We are looking among 12 crystals of three elements for one with an effective electron mass of 0.36 mₑ, give or take 0.02 mₑ. Candidates are calculated one by one with SCAN in VASP 6.6.1. All structures used here come from an earlier relaxation with PBE. From earlier calculations, the candidates have the following values of minimum direct gap:

```
candidate	structure	minimum direct gap (eV)
Al2AsP	R3m	2.59
ZrHfO4	P-4m2	4.85
ScInN2	P4/mmm	1.04
PbIF	P4/nmm	2.60
Si4SnC5	R3m	2.38
MoTe2O9	Cmmm	1.45
Ca2Bi2O5	P2_1/c	2.22
Li6HgO4	P4_2/nmc	2.19
Si2SnO6	C222	3.72
Rb4SnO4	P-1	2.65
ScInO3	R3c	3.16
SrCO3	Pnma	5.10
```

For crystals of three elements, earlier results point to a trend: the minimum direct gap and the effective electron mass mostly rise together. So a larger minimum direct gap suggests a larger effective electron mass, and we pick accordingly.

Our first run is on PbIF, which gives 0.43 mₑ. Since the value is too high, we try Ca2Bi2O5, which has a smaller minimum direct gap of 2.22 eV. Result: 0.87 mₑ. Ca2Bi2O5 moved us further from the target, contrary to the rule of thumb. So minimum direct gap alone does not decide it, and we continue. Since the value is too high, we try MoTe2O9, which has a smaller minimum direct gap of 1.45 eV. Result: 0.35 mₑ. The search is done, since this crystal is the match. Total: three runs.